The task is to find the biaxial strain in the (0001) plane at which WMo3Se8 (P-6m2) has a volume per atom of 20.694 Å³, within 0.020 Å³. I use rev-vdW-DF2 in VASP 6.6.1 for the calculations. Keep in mind that the calculations cover just 0, +0.5, +1 and +1.5 %. Values in between were not computed.

I start at 0 % and get 20.526 Å³. With the value too low, I look at what we know: stretching a crystal usually gives it more volume. This points me to +0.5 %, and that run gives 20.682 Å³. The result lies within the tolerance, so I am done after two runs.